Exercise: which of 14 crystals that contain gallium has a formation energy of -1.957 eV/atom, within 0.080 eV/atom? The formation energy is calculated with vdW-DF-C09 in SIESTA 5.4.2, one candidate at a time.

From earlier calculations, each candidate has a known volume per atom. The table gives them.

```
candidate	structure	volume per atom (Å³)
GaInSe2	R-3m	23.9
LiMg2Ga	Heusler	18.4
Ga2TeSe	R3m	27.6
GaInSbAs	Cm	29.0
AlGaO3	Cm	10.1
Ga2Ge2Te5	P-3m1	26.8
SrGaSn	P6_3/mmc	27.8
LiGaO2	P6_3/mmc	11.1
ScGaCu2O4	P-3m1	11.8
GaAgSe2	I-42d	25.3
GaSb	P4_2/mnm	31.0
Mg10GaBi	C2	22.7
LaGaAu	P6_3/mmc	22.9
GaSb3Te2S4	Cm	25.1
```

For crystals that contain gallium, earlier results link the two properties: a larger volume per atom mostly comes with a higher formation energy. This tells us which candidate to try. The search begins with GaSb3Te2S4, which gives -0.421 eV/atom. We are too high. A crystal with a smaller volume per atom should help. ScGaCu2O4 has 11.8 Å³ and gives -2.006 eV/atom. This crystal meets the target of -1.957 eV/atom. We stop after two runs.